**A crystal with the wanted shear modulus among crystals of space group Cm**

I looked for a shear modulus of 38.9 GPa, within 6.0 GPa, among 9 crystals of space group Cm. Each candidate was calculated in turn, using MACE-MPA-0 in MACE.

The table lists the mean nearest-neighbour distance of every candidate. These values come from earlier calculations.

| candidate | mean nearest-neighbour distance (Å) |
|---|---|
| InAgHg2Se4 | 2.651 |
| Lu2ScNbO7 | 1.978 |
| W2MoSi5Ge | 2.602 |
| Na2MnSnTe4 | 2.962 |
| AlIn2AsP2 | 2.487 |
| Al2GaIn2P5 | 2.424 |
| AlGa2Sb2As | 2.575 |
| TiNb2MoC2 | 2.143 |
| TaW2N3 | 2.158 |

Earlier results for crystals of space group Cm show that those with a larger mean nearest-neighbour distance mostly have a lower shear modulus. I used that to pick the next candidate.

The first run was for Na2MnSnTe4. It gave a shear modulus of 8.9 GPa.

That is too low, so I picked a crystal with a smaller mean nearest-neighbour distance: InAgHg2Se4, at 2.651 Å. It gave 11.4 GPa.

Too low. Next was AlIn2AsP2, with a smaller mean nearest-neighbour distance of 2.487 Å. The result was 30.2 GPa.

Drawing a straight line through the last two points gives a mean nearest-neighbour distance of roughly 2.411 Å. Al2GaIn2P5, at 2.424 Å, is the nearest one left. It gave 38.2 GPa.

That matches 38.9 GPa within the tolerance. This is the one. It took four runs.